Which of 12 crystals of two elements has a transverse speed of sound of 1.6 km/s, within 0.1 km/s? The transverse speed of sound is calculated for one candidate at a time with r2SCAN+D3(BJ) in GPAW 26.7.0.

From earlier calculations, the mean nearest-neighbour distance values are as follows.

<table>
<tr><th>candidate</th><th>mean nearest-neighbour distance (Å)</th></tr>
<tr><td>InP (wurtzite)</td><td>2.541</td></tr>
<tr><td>CsI (CsCl type)</td><td>3.956</td></tr>
<tr><td>Li3P (Fm-3m)</td><td>2.544</td></tr>
<tr><td>AgCl (rock salt)</td><td>2.751</td></tr>
<tr><td>Li2Se (antifluorite)</td><td>2.575</td></tr>
<tr><td>Rb2S (antifluorite)</td><td>3.339</td></tr>
<tr><td>CaB6 (Pm-3m)</td><td>1.859</td></tr>
<tr><td>TiSe2 (Pa-3)</td><td>2.575</td></tr>
<tr><td>HfTe2 (Pa-3)</td><td>2.893</td></tr>
<tr><td>Li2Te (antifluorite)</td><td>2.799</td></tr>
<tr><td>CdSe (NiAs type)</td><td>2.835</td></tr>
<tr><td>KH (rock salt)</td><td>2.783</td></tr>
</table>

For crystals of two elements, previous results link a larger mean nearest-neighbour distance to a lower transverse speed of sound in most cases, which informs the next choice.

Run 1 is Li2Se. Its transverse speed of sound is 3.2 km/s.

The result exceeds the target. Next is a crystal with a larger mean nearest-neighbour distance, HfTe2 (2.893 Å), which gives 2.0 km/s.

This is too high, so the next candidate has a larger mean nearest-neighbour distance: Rb2S, with 3.339 Å. It gives 1.6 km/s.

It matches the target of 1.6 km/s. Search complete after three runs.